This section identifies which of 13 crystals that contain indium has a band gap of 1.76 eV, within 0.07 eV. The band gap is calculated for one candidate at a time with HSE03 in VASP. A relaxation with PBE preceded these calculations and supplied the crystal structures.

The mean atomic mass of each candidate is already known and is listed below.

| candidate | structure | mean atomic mass (u) |
|---|---|---|
| AlIn3As4 | P-43m | 83.89 |
| AlGa6InAs8 | Pm | 72.47 |
| AlInO3 | R3c | 37.96 |
| AlInS3 | P6_3/mmc | 47.60 |
| InN | wurtzite | 64.41 |
| In2TlP3 | I-4m2 | 87.82 |
| In3Sb2As | I-4m2 | 110.48 |
| InAlSb2 | P3m1 | 96.33 |
| AlIn2Sb3 | I-4m2 | 103.65 |
| GaInAsP | P1 | 72.61 |
| In2AsP | R3m | 83.88 |
| InN | zinc blende | 64.41 |
| GaInSb2 | P3m1 | 107.02 |

In earlier work on crystals that contain indium, crystals with a higher mean atomic mass were mostly found to have a smaller band gap. The search uses this tendency to select candidates.

The initial calculation, for In2AsP, yields 0.47 eV. The value lies below the target. The search therefore moves to InN (wurtzite), with a lower mean atomic mass of 64.41 u, and obtains 0.39 eV. The result for InN (wurtzite) moved away from the target, contrary to the rule of thumb, so the mean atomic mass does not determine the outcome alone. The search continues. Since the result is too low, AlInO3 is chosen next for its lower mean atomic mass (37.96 u). Its calculation yields 3.59 eV. Joining the two latest results by a straight line gives a mean atomic mass of roughly 53.09 u for the target. Among those left, AlInS3 (47.60 u) is nearest, and its result is 1.75 eV. This crystal thus meets the target of 1.76 eV within the tolerance and ends the search after four runs.